Finding the biaxial strain in the (10-10) plane that gives FeNiTe2 (P-3m1) the wanted mean nearest-neighbour distance

Using PBEsol in VASP, we look for the biaxial strain in the (10-10) plane at which the mean nearest-neighbour distance of FeNiTe2 (P-3m1) equals 2.518 Å to within 0.005 Å. Keep in mind that calculations are available only at -4.5, -3, -1.5 and 0 %, so the answer has to be one of these settings.

A first run at 0 % gives 2.578 Å. So far the result is too high. Recall that stretching a crystal usually moves its atoms apart. Following that, we try -3 % next and obtain 2.533 Å. A linear estimate from the last two points puts the target near -4.0 %. We take the closest setting, -4.5 %, and obtain 2.507 Å. We have run out of settings. The results for -4.5 % and -3 %, two neighbours in the list, bracket the target of 2.518 Å, but each misses it by more than the tolerance allows. The nearer one is -4.5 % with 2.507 Å. Linear interpolation between the two suggests a value of about -3.9 % would hit the target.